**Finding the pressure that gives GeTe (R3m) the wanted volume per atom**

The goal is a volume per atom of 25.024 Å³ for GeTe (R3m), within 0.100 Å³. We change the pressure and calculate the volume per atom with PBEsol, using VASP 6.6.1. Only the settings 0, 1.5, 3 and 6 GPa can be used for the runs.

The first run is at 0 GPa. It gives 26.226 Å³. So far the result is too high. We use a known fact here: pressure lowers the volume per atom. This points to 1.5 GPa, which gives 25.425 Å³.

The result moved toward the target but did not reach it. So we go on to 6 GPa and get 23.675 Å³. A linear estimate from the last two runs gives about 2.5 GPa. The nearest setting available is 3 GPa. There we get 24.774 Å³. The search ends without a match. The results for 1.5 GPa and 3 GPa enclose 25.024 Å³, but both miss the tolerance. We report 3 GPa, which gives 24.774 Å³. A straight line between the two points gives roughly 2.4 GPa.